The question is which of 10 crystals of space group Fmmm that contain silicon has a density of 5.311 g/cm³, within 0.200 g/cm³. The density is calculated with r2SCAN in VASP, one candidate at a time.

The mean atomic mass of each candidate is already known and is listed below.

| candidate | mean atomic mass (u) |
|---|---|
| HfSiO4 | 45 |
| W3Mo2Si10 | 68 |
| W2MoSi6 | 70 |
| SnSiO4 | 35 |
| Ti4Si3Ge | 44 |
| HfSiGe2Sn4O16 | 45 |
| HfTi7Si8 | 46 |
| SiGeO4 | 27 |
| ScNbSi | 55 |
| Ti4Si3C | 36 |

The choice is guided by earlier results for crystals of space group Fmmm that contain silicon, in which the density is mostly higher where the mean atomic mass is higher.

The first candidate is Ti4Si3Ge, with a density of 4.869 g/cm³. This result is too low, so a crystal with a higher mean atomic mass is taken next: HfTi7Si8, with a mean atomic mass of 46 u. It gives 5.160 g/cm³. After two runs, HfTi7Si8 gives 5.160 g/cm³ and so meets the target.